The aim is to find the pressure that gives AlRh (CsCl type) a maximum zone-centre phonon frequency without LO shift of 317.26 cm⁻¹, to within 2.00 cm⁻¹. We run calculations with PBEsol in GPAW to find it. Only the following settings are possible for the runs: 0, 3, 6 and 12 GPa.

The first result, at 0 GPa, is 285.21 cm⁻¹. The search started at one end of the range, and the result was too low. That leaves only the settings on one side. I chose 3 GPa for the next run. The result was 294.20 cm⁻¹. A straight line through the last two runs reaches the target at about 10.7 GPa. The nearest setting we can use is 12 GPa. It gives 318.42 cm⁻¹. This is within the tolerance, and the search is finished.